It is to be found which of 13 crystals that contain silicon reaches a minimum optical phonon frequency of 231.84 cm⁻¹ to within 5.00 cm⁻¹. For this, PET-MAD-S 1.6+D3(BJ) calculations in UPET are run on one candidate at a time. Below, the candidates are listed together with their bulk modulus, known from earlier calculations.

\begin{tabular}{lr}
\hline
candidate & bulk modulus (GPa) \\
\hline
HfSiSn2O8 (Cmmm) & 233.0 \\
ZrTiPt2Si2 (Pmn2\_1) & 179.5 \\
TiSiC2 (R3m) & 188.0 \\
SiGe5N8 (R-3m) & 251.9 \\
Si3Ge3N8 (R3) & 247.1 \\
HfSiC2 (P3m1) & 174.4 \\
ZnSiN2 (P3m1) & 191.3 \\
SiGe5N8 (F-43m) & 262.8 \\
Si4SnC5 (R3m) & 198.6 \\
Si6SnC7 (R3m) & 197.7 \\
HfSi4GeN8 (F-43m) & 260.2 \\
SiGeSn2O8 (Cmmm) & 242.2 \\
Si3Ge3N8 (R-3m) & 275.3 \\
\hline
\end{tabular}

Earlier results for crystals that contain silicon show that those with a higher bulk modulus mostly have a higher minimum optical phonon frequency. This trend is used to guide the choice of candidates. A first calculation was made for HfSiSn2O8, giving 85.37 cm⁻¹. To bring the result up, a candidate with a higher bulk modulus is needed. The next calculation is for Si3Ge3N8 (R-3m), with a bulk modulus of 275.3 GPa, and gives 231.26 cm⁻¹. The result matches the target, 231.84 cm⁻¹, and this crystal is accepted. The search is completed after two runs.